# Finding the strain along [100] under uniaxial stress that gives Zn8Cd2TeSeS8 (Pm) a set transverse strain

PBEsol calculations in VASP 6.6.1 are used to find the strain along [100] under uniaxial stress at which Zn8Cd2TeSeS8 (Pm) has a transverse strain of -0.469 %, to within 0.050 %. Runs are limited to -1.5, -0.75, +0.75 and +1.5 %.

First run at -1.5 %: 0.456 %. The last result is too high, and a crystal that is stretched in one direction usually shrinks across it. The next run therefore uses +0.75 % and gives -0.228 %. On a straight line through the last two runs, the target falls at about +1.54 %. The run at +1.5 %, closest to that, gives -0.449 %. This meets the target within the tolerance, and no further runs are needed.